The aim is to find the biaxial strain in the (001) plane at which the band gap of LaAlO3 (cubic perovskite) reaches 3.74 eV, within 0.02 eV. Calculations with r2SCAN in Quantum ESPRESSO are used to answer this. The calculations start from structures previously relaxed with PBEsol. Calculations are available only at -2.25, -1.5, -0.75 and 0 %, so the question can be answered only for these settings.

A first calculation is made at 0 % and gives 3.90 eV. Because the opening run at the extreme end of the range already produced a value above the target, the search could move in one direction only. At -1.5 % the result was 3.59 eV. A straight line through the last two runs reaches the target at about -0.77 %. The nearest available setting is -0.75 %, which gives 3.75 eV. With this value inside the tolerance, no further runs are needed.